My goal was a density of 5.190 g/cm³ for Si (diamond), within 0.070 g/cm³, by adjusting the share of Si replaced by Sn. I did the calculations in UPET at the PET-OMat-S level. Runs are possible only at 0, 37.5, 62.5, 87.5 and 100 %.

I began with 37.5 %, which gave 3.995 g/cm³. This was too low. To see which way the value moves, I ran 62.5 % as well and got 4.683 g/cm³. The last two runs, joined by a straight line, point to about 81 %. I went with 87.5 %, the closest I could do, which gave 5.174 g/cm³. This meets the target of 5.190 g/cm³ within the tolerance, and I ended the search after three runs.